# Selecting among crystals of space group P3m1 by shear modulus

We search 11 crystals of space group P3m1 for a shear modulus of 76.9 GPa, allowing 6.0 GPa. One candidate at a time is calculated with MACE-MPA-0 in MACE.

From earlier calculations, the candidates have the following mean nearest-neighbour distances:

```json
[
  {"candidate": "GaCuS2", "mean nearest-neighbour distance (Å)": 2.278},
  {"candidate": "MgZnCd2Se2S2", "mean nearest-neighbour distance (Å)": 2.492},
  {"candidate": "TiTa2VC2", "mean nearest-neighbour distance (Å)": 2.133},
  {"candidate": "Ge7Sn2Pb3", "mean nearest-neighbour distance (Å)": 2.629},
  {"candidate": "CdHgSeS", "mean nearest-neighbour distance (Å)": 2.616},
  {"candidate": "Al5GaAs3N3", "mean nearest-neighbour distance (Å)": 2.081},
  {"candidate": "HfTaNbC3", "mean nearest-neighbour distance (Å)": 2.252},
  {"candidate": "MgSnPbS3", "mean nearest-neighbour distance (Å)": 2.809},
  {"candidate": "Ga3AsPN", "mean nearest-neighbour distance (Å)": 2.206},
  {"candidate": "ZrTaNb2N4", "mean nearest-neighbour distance (Å)": 2.219},
  {"candidate": "AlWN2", "mean nearest-neighbour distance (Å)": 1.901}
]
```

Among crystals of space group P3m1, a larger mean nearest-neighbour distance mostly goes with a lower shear modulus, as earlier results show. The search uses this to pick candidates.

For the first candidate, Ge7Sn2Pb3, the result is 13.4 GPa. Below the target: the next choice is GaCuS2, with a smaller mean nearest-neighbour distance of 2.278 Å, giving 25.0 GPa. The value falls short of the target. A crystal with a smaller mean nearest-neighbour distance is next, Al5GaAs3N3 with 2.081 Å, and it gives 36.3 GPa. Too low, so we move to a smaller mean nearest-neighbour distance. For AlWN2, with 1.901 Å, the result is 73.5 GPa. That meets the tolerance. The search ends here after four runs.